**Strain normal to the plane of TaNbS4 (P-3m1) as a function of biaxial strain in the (0001) plane**

We look for the biaxial strain in the (0001) plane that brings the strain normal to the plane of TaNbS4 (P-3m1) to -0.5 % (tolerance 0.1 %), calculating with rVV10 in the unnamed code. Runs are only possible at the settings -2, -1, +1 and +2 %.

The first run, at +2 %, gives -1.1 %. The value so far is too low. Since a crystal that is stretched in a plane usually gets thinner across it, the next setting is -1 %, which gives 0.4 %.

A straight line through the two latest runs hits the target near +0.8 %, so the next run is at +1 %. It gives -0.5 %. The result lies within the tolerance, and the search ends after three runs.